We want the volume per atom of Al2AsP (R3m) to come to 21.032 Å³, give or take 0.050 Å³, and we look for the biaxial strain in the (0001) plane that does this. Each run is a GFN1-xTB calculation in tblite. We can only run the calculation at the following settings: -1.5, -0.75, 0, +0.75 and +1.5 %.

The first run, at 0 %, gives 21.446 Å³. The value so far is too high. Since stretching a crystal usually gives it more volume, the next run uses -0.75 %, which gives 21.221 Å³. Drawing a straight line through the last two points, we expect the target at about -1.38 %. At -1.5 %, the nearest setting we can use, the result is 20.997 Å³. This is close enough to 21.032 Å³, so the search is complete after three runs.